I look for the thickness of a hydrogen-capped film with (110) faces that gives Si (diamond) a minimum direct gap of 0.95 eV, within 0.03 eV. Method: PBEsol, run in GPAW 26.7.0. Runs are possible at 5.8, 7.7, 9.6 and 11.5 Å only.

First run, at 7.7 Å: 1.10 eV. That is above the target. I cannot yet tell the direction, so I run 9.6 Å as well. Result: 0.94 eV. That meets the target of 0.95 eV, and I end the search.